This section searches 12 crystals that contain bromine for one with a volume per atom of 18.09 Å³. A deviation of 0.60 Å³ is allowed. Each candidate is calculated separately with PET-OMAD-S in UPET. For all candidates, the mean atomic mass is already available. The following table lists it.

```
candidate    structure  mean atomic mass (u)
Ag2SeBr6         Fm-3m                  86.0
CsSrBr3           Pnma                  92.0
CsGeIBr2        P4/mmm                  98.4
Cs2TiBr3Cl3        R3m                  73.3
Na4IBr3          Pm-3m                  57.3
CsCdBr3       P6_3/mmc                  97.0
Sr5Br8Cl2         P4/n                  76.5
K2PbPBr           Cmmm                  79.3
Cu2AsBr           P3m1                  70.5
RbKBrF            Pmmm                  55.9
Rb2IBrO6           R3m                  47.4
Sr2BBrN2          R-3m                  49.0
```

Among crystals that contain bromine, a higher mean atomic mass mostly goes with a larger volume per atom. This is known from earlier results. It helps us choose the next candidate. The first crystal to be calculated is Na4IBr3. It gives 27.98 Å³. This result is too high. So the next candidate should have a lower mean atomic mass. I chose Rb2IBrO6, with a mean atomic mass of 47.4 u. It gives 18.12 Å³. The target of 18.09 Å³ is met within the tolerance. The search over crystals took two runs.